# The volume per atom of Zn2Hg2SeS3 (P3m1) as a function of biaxial strain in the (11-20) plane

The aim is to determine at which biaxial strain in the (11-20) plane the volume per atom of Zn2Hg2SeS3 (P3m1) reaches 22.794 Å³, within 0.040 Å³. This is addressed with calculations at the Stillinger-Weber level in LAMMPS. Calculations are available only at -1.2, 0, +1.2 and +2.4 %.

Starting at 0 %, the calculation gives 23.078 Å³. So far the result is too high. It is known that stretching a crystal usually gives it more volume. The search therefore moves to −1.2 %, and the result there is 22.800 Å³. With this result inside the tolerance, the search is complete after two runs.